Setting the volume per atom of Mn3S4 (Fd-3m) through the choice of biaxial strain in the (111) plane

We look for the biaxial strain in the (111) plane that brings the volume per atom of Mn3S4 (Fd-3m) to 18.28 Å³, to within 0.06 Å³, with MACE-MPA-0 calculations run in MACE 0.3.16. Runs can be done only at 0, +1.2, +2.4 and +3.6 %.

Starting point: 0 %, giving 17.03 Å³. The value so far is too low. Since stretching a crystal usually gives it more volume, the next setting is +1.2 %, which gives 17.39 Å³.

A linear estimate based on the last two runs gives about +4.2 %. The closest setting available is +3.6 %, with 18.28 Å³. The result is close enough to 18.28 Å³, and the search ends here.